### Identifying a crystal with a specified band gap among crystals that contain oxygen

The aim is to find which of 12 crystals that contain oxygen has a band gap of 8.484 eV, within 0.300 eV. The band gap is calculated for one candidate at a time with DD-r2SCANH in VASP. The calculations used crystal structures relaxed with r2SCAN. The following table gives the known mean atomic mass of every candidate.

```
candidate	structure	mean atomic mass (u)
WSeO6	R-3	45
Bi2TeO6	Cmce	71
Na3Y2ScO6	C2/m	32
TeO3	R-3c	44
ZrSi2GeO8	Pm	29
Y2ScCu3O6	C2/m	42
SiO2	C2/m	20
Mg5ZnO6	P4/mmm	24
W3SeO12	R-3	51
Si2GeSnO8	Pm	31
LiScO2	P6_3/mmc	21
BeO	zinc blende	13
```

Earlier results for crystals that contain oxygen show that those with a higher mean atomic mass mostly have a smaller band gap. This was used to guide the choice. Starting with W3SeO12, the calculated band gap is 3.227 eV. The value is under the target. Next is LiScO2, whose mean atomic mass is lower, at 21 u. The result is 6.606 eV. The value is below the target, and BeO, with a lower mean atomic mass of 13 u, is tried next. It gives 10.789 eV. A straight line through the last two results puts the target at a mean atomic mass of about 17 u. Of the crystals left, SiO2 comes nearest, at 20 u, and gives 9.880 eV. Based on the results and the rule used to guide the search, the crystal sought should have a mean atomic mass between 20 u and 21 u. None of the remaining candidates falls within these limits, so the search was stopped. The nearest value came from SiO2 (9.880 eV).